For 9 crystals that contain arsenic, the question is which one has a minimum direct gap of 2.06 eV, give or take 0.05 eV. The minimum direct gap of each candidate is calculated in turn with PBE0 in the unnamed code. All structures were first relaxed with PBE, and these relaxed structures were used here. Known values of mean atomic mass for all candidates are listed here.

```json
[
  {"candidate": "Ga5As2P3", "structure": "R3m", "mean atomic mass (u)": 59.14},
  {"candidate": "Al4In3Sb4As3", "structure": "R3m", "mean atomic mass (u)": 83.16},
  {"candidate": "Ga4SbAsP2", "structure": "R3m", "mean atomic mass (u)": 67.19},
  {"candidate": "AlInAs2", "structure": "R3m", "mean atomic mass (u)": 72.91},
  {"candidate": "Ga3As2P", "structure": "I-4m2", "mean atomic mass (u)": 65.00},
  {"candidate": "Al2Ga3SbAs4", "structure": "Imm2", "mean atomic mass (u)": 68.46},
  {"candidate": "Al2Ga2SbAs3", "structure": "R3m", "mean atomic mass (u)": 67.49},
  {"candidate": "In5AsP4", "structure": "Imm2", "mean atomic mass (u)": 77.29},
  {"candidate": "Ga3SbAs2", "structure": "I-4m2", "mean atomic mass (u)": 80.13}
]
```

Among crystals that contain arsenic, a higher mean atomic mass has mostly gone with a smaller minimum direct gap in earlier results, and the search uses this as a guide. The first candidate is Al4In3Sb4As3, and its minimum direct gap comes out as 0.68 eV. Too low. The search turns to Ga3As2P, whose mean atomic mass of 65.00 u is lower, and finds 2.08 eV. With this result, the search has found its crystal.